Our task is to find, among 14 crystals that contain molybdenum, a crystal whose formation energy is -0.886 eV/atom, within 0.020 eV/atom. Each candidate is calculated in turn with PBE+D3(BJ), using VASP 6.6.1. Earlier calculations give the following values of mean nearest-neighbour distance for the candidates.

```
candidate            mean nearest-neighbour distance (Å)
VW2MoS8 (P3m1)                                    2.3884
MoSeS (C2/m)                                      2.4394
Ta2NbMoSe8 (Imm2)                                 2.5714
TaMo2SnSe3S5 (P3m1)                               2.5033
WMoSe4 (C2/m)                                     2.5310
VMo3Se2S6 (Pm)                                    2.3930
Hf2MoSnS8 (P3m1)                                  2.5145
NbW2MoSe5S3 (Pm)                                  2.4630
WMoSeS3 (Pm)                                      2.4223
ReMoTeSeS2 (Pm)                                   2.4609
Ta2Mo2Te3Se5 (P3m1)                               2.6306
W3MoSe8 (P6_3/mmc)                                2.5335
Ta3MoS8 (Cm)                                      2.4367
ZrMoS4 (P-6m2)                                    2.4842
```

A useful guide comes from earlier results for crystals that contain molybdenum. Those with a larger mean nearest-neighbour distance mostly have a higher formation energy, so we pick candidates with this in mind.

Starting with Ta2Mo2Te3Se5, we obtain -0.534 eV/atom.

Too high, then, and so the next candidate should have a smaller mean nearest-neighbour distance. We take WMoSe4 (2.5310 Å) and find -0.618 eV/atom.

Since we are above the target, we choose a crystal with a smaller mean nearest-neighbour distance. ReMoTeSeS2, at 2.4609 Å, gives -0.447 eV/atom.

Here the rule of thumb fails: the result for ReMoTeSeS2 moved away from the target. The mean nearest-neighbour distance alone does not fix the outcome, and we keep searching. Since we are above the target, we choose a crystal with a smaller mean nearest-neighbour distance. VW2MoS8, at 2.3884 Å, gives -0.973 eV/atom.

A linear estimate from the last two results points to a mean nearest-neighbour distance of about 2.4004 Å. Of those left, VMo3Se2S6 is nearest at 2.3930 Å. It gives -0.915 eV/atom.

The value lies below the target. Moving to a larger mean nearest-neighbour distance, we calculate WMoSeS3, whose mean nearest-neighbour distance is 2.4223 Å, and get -0.886 eV/atom.

This crystal meets the requirement, which completes the search.